# Search over biaxial strain in the (0001) plane for a target mean nearest-neighbour distance of ZrTiN2 (P-6m2)

The target was a mean nearest-neighbour distance of 2.1967 Å, within 0.0020 Å, for ZrTiN2 (P-6m2), to be reached by choosing the biaxial strain in the (0001) plane. The calculations were done with SCAN in VASP 6.6.1. Runs were possible only at -1.5, -0.75, 0, +0.75 and +1.5 %.

The first run, at -1.5 %, gave 2.1750 Å.
The value so far was too low. Since stretching a crystal usually moves its atoms apart, the next run used -0.75 %, which gave 2.1838 Å.
The straight line through the two latest points met the target at about +0.35 %. At 0 %, the nearest available setting, the result was 2.1923 Å.
Still short of the target, the search went further in the same direction, to +1.5 %. The value there was 2.2112 Å.
The target lay between the results at 0 % and +1.5 %, so the next run was at +0.75 %, between them. It gave 2.2016 Å.
No setting met the target. The target of 2.1967 Å lay between the results for the neighbouring settings 0 % and +0.75 %, but neither result was within the tolerance. The closest was 0 %, with 2.1923 Å. A straight line between the two results reaches the target at about +0.35 %.